This memo reports a search for the biaxial strain in the (0001) plane at which GeBi2Sb2Te7 (P-3m1) has a volume per atom of 33.0 Å³, to within 0.1 Å³. All runs use rev-vdW-DF2 in Quantum ESPRESSO 7.5. Runs are available only at 0, +1, +2 and +3 %.

At 0 %, the starting point, the result is 32.7 Å³. At this stage the value is too low. Given that stretching a crystal usually gives it more volume, +2 % is the setting to try. It returns 33.2 Å³. The next setting comes from a straight line through the last two runs, which hits the target at roughly +1.2 %. Nearest available is +1 %, with 33.0 Å³. That is within tolerance of the target, so the search stops here.